The aim is to find the pressure at which the c-axis lattice thermal conductivity at 300 K of CaMg2Sb2 (P-3m1) reaches 7.19 W/(m K), within 0.10 W/(m K). Calculations with PET-OMAD-S in UPET answer this. Each calculation must use one of the settings 0, 1, 2 and 3 GPa. Settings outside this list are not available.

The initial setting is 0 GPa. It gives 4.49 W/(m K). The first run was made at an extreme setting. Its result was too low. This left only the settings on one side as candidates. The next choice was 1 GPa, which gave 5.40 W/(m K). A linear estimate from the last two results points to about 3.0 GPa. The run at 3 GPa, the closest available setting, gives 7.13 W/(m K). With this result, the target of 7.19 W/(m K) is met within the tolerance. The search is complete.